The density of 9 crystals that contain oxygen is calculated one candidate at a time, with SevenNet-0 in SevenNet, until one comes within 0.100 g/cm³ of 7.013 g/cm³. The table below lists each candidate together with its mean atomic mass, which is already known.

```json
[
  {"candidate": "Sr2CaZr2O7", "structure": "I4mm", "mean atomic mass (u)": 42},
  {"candidate": "ZrTiGe2O6", "structure": "P4/mmm", "mean atomic mass (u)": 38},
  {"candidate": "HfGeO4", "structure": "P4/nbm", "mean atomic mass (u)": 53},
  {"candidate": "LiInIr4O8", "structure": "F-43m", "mean atomic mass (u)": 73},
  {"candidate": "AlHO2", "structure": "Pmn2_1", "mean atomic mass (u)": 15},
  {"candidate": "W2SO9", "structure": "Cmmm", "mean atomic mass (u)": 45},
  {"candidate": "SbO2", "structure": "fluorite", "mean atomic mass (u)": 51},
  {"candidate": "HfNbSi2O8", "structure": "I-4", "mean atomic mass (u)": 38},
  {"candidate": "Zn3Cd2O5", "structure": "R3m", "mean atomic mass (u)": 50}
]
```

Previous results for crystals that contain oxygen show mean atomic mass and density rising together in most cases, those with a higher mean atomic mass having a higher density. This was used to direct the search. Starting with W2SO9, the calculated value is 5.510 g/cm³. To raise the result, a candidate with a higher mean atomic mass is selected: HfGeO4 (53 u), giving 8.371 g/cm³. From the last two results, a linear estimate gives a mean atomic mass of roughly 49 u. The nearest remaining candidate, Zn3Cd2O5, has 50 u and gives 5.878 g/cm³. The result lies below the target, so SbO2, whose mean atomic mass is higher at 51 u, is calculated next. It yields 6.990 g/cm³. This crystal is therefore the one sought.